Among 14 crystals of space group R3, a mean nearest-neighbour distance of 2.5404 Å (tolerance 0.0300 Å) is sought. Each candidate is calculated in turn with MACE-MPA-0 using MACE.

Each candidate's mean atomic mass is available in advance, as listed here.

```
candidate      mean atomic mass (u)
Ga2InAs3                         80
Sn3PO4F3                         46
Zn4Si2GeSnO12                    35
InNi2SbO6                        45
LaLuYScO6                        54
Zr3GaMo3Sn                       94
Ti2GaCuO6                        32
TiCoNiSnO6                       38
LiPb2BiO6                        73
NaLiNb2O6                        31
Co3RuSi4                         49
GaCuSiSnO6                       38
Cu3PO4F3                         31
BaScAlB2O7                       29
```

For crystals of space group R3, previous results link a higher mean atomic mass to a larger mean nearest-neighbour distance in most cases, which informs the next choice. For Ti2GaCuO6, the first candidate, the mean nearest-neighbour distance comes out as 1.9224 Å. Since the value is below the target, a candidate with a higher mean atomic mass follows: LiPb2BiO6, at 73 u. Result: 2.1987 Å. This is too low, so the next candidate has a higher mean atomic mass: Zr3GaMo3Sn, with 94 u. It gives 2.6683 Å. The value is above the target, so Ga2InAs3 comes next. Its mean atomic mass, 80 u, is lower, and its result is 2.5221 Å. This crystal meets the criterion, so no further candidates are checked.